For BiBrO (single layer), the aim is a lattice parameter a of 3.8733 Å, within 0.0060 Å, and the share of Bi replaced by Sb needed for it is sought through calculations with PET-OMat-S in UPET. Runs could be performed at 0, 25, 50, 75 and 100 % and at no other settings.

A first calculation at 100 % gives 3.8291 Å. With the first run placed at the extreme end of the range and its result too low, the search could only move in one direction. 75 % was therefore tried next, giving 3.8519 Å. The last two runs, joined by a straight line, point to about 52 %. The closest available setting, 50 %, gives 3.8758 Å. That result is within the tolerance, and no further runs were needed.